At what biaxial strain in the (0001) plane is the mean nearest-neighbour distance of LuRuB (P-62m) 2.463 Å, to within 0.001 Å? We find out with PET-OMAD-S calculations in UPET. Runs are possible only at -2, -1, 0, +1 and +2 %.

We start at -1 % and get 2.444 Å. The value so far is too low. Since stretching a crystal usually moves its atoms apart, the next run uses +1 %. It gives 2.455 Å. A straight line through the last two runs reaches the target near +2.5 %. The nearest available setting is +2 %, which gives 2.463 Å. With this result inside the tolerance, the search ends. It takes three runs in all.